A target maximum zone-centre phonon frequency without LO shift among crystals of three elements

The task is to find, among 10 crystals of three elements, a crystal with a maximum zone-centre phonon frequency without LO shift of 120 cm⁻¹, to within 30 cm⁻¹. Each candidate is calculated separately with r2SCAN+rVV10 in the unnamed code. We start from what is known. The following table lists the mean atomic mass of each candidate.

```
candidate,structure,mean atomic mass (u)
SiPbN2,P3m1,65.82
K5AgS3,P-62m,44.39
Ba2Bi2Te5,P-3m1,147.85
CdPbI4,R-3m,137.87
Ti2CdPb,Pmmm,103.84
PbSeO3,P2_1/m,66.83
Ag2ReCl6,R-3,68.29
Zr3HfSe8,P-3m1,90.33
ZnPbTe2,P6_3mc,131.94
Zr2Pb3O7,I4/mmm,76.34
```

In earlier results for crystals of three elements, crystals with a higher mean atomic mass mostly show a lower maximum zone-centre phonon frequency without LO shift. The choice of candidate follows this trend.

1. The search opens with ZnPbTe2, whose maximum zone-centre phonon frequency without LO shift turns out to be 189 cm⁻¹.
2. The value is above the target. We therefore choose CdPbI4, which has a higher mean atomic mass of 137.87 u, and obtain 139 cm⁻¹.

This crystal meets the target of 120 cm⁻¹. The search took two runs.